Using r2SCAN+D3(BJ) in the unnamed plane-wave code, we search for the pressure that gives AlP (zinc blende) a density of 2.410 g/cm³, within 0.007 g/cm³. Only the settings 0, 1.5, 3 and 6 GPa were available for the calculations.

We start at 0 GPa, which gives 2.369 g/cm³. The value so far is too low. Since pressure raises the density, the next setting should lie on the side that corrects this, so we try 3 GPa, which gives 2.442 g/cm³. Going by a straight line through the last two runs, the target lies at about 1.7 GPa. So the next run is at 1.5 GPa, the nearest possible setting, which gives 2.406 g/cm³. That is close enough to the target of 2.410 g/cm³, and the search stops after three runs.